# Adjusting the biaxial strain in the (10-10) plane to set the density of Mg4ZnO5 (R-3m)

Let us ask at what biaxial strain in the (10-10) plane the density of Mg4ZnO5 (R-3m) equals 4.17 g/cm³, allowing a tolerance of 0.02 g/cm³. The answer comes from calculations with SevenNet-l3i5+D3(BJ), made in SevenNet. Calculations are available only at the following settings: -3, -1.5, 0, +1.5 and +3 %.

A first calculation at 0 % yields 4.27 g/cm³. It helps here to recall that stretching a crystal usually lowers its density. The value obtained so far is too high, so the next run uses +3 %, on the side this indicates, and yields 4.09 g/cm³. A linear estimate from the last two runs places the target near +1.7 %. We take the nearest available setting, +1.5 %, and obtain 4.18 g/cm³. This lies within the tolerance of the target, so the search ends after three runs.

Taken together, the runs just described form the sequence shown in the table below.

```json
[
  {"strain (%)": 0, "density (g/cm³)": 4.27},
  {"strain (%)": 3, "density (g/cm³)": 4.09},
  {"strain (%)": 1.5, "density (g/cm³)": 4.18}
]
```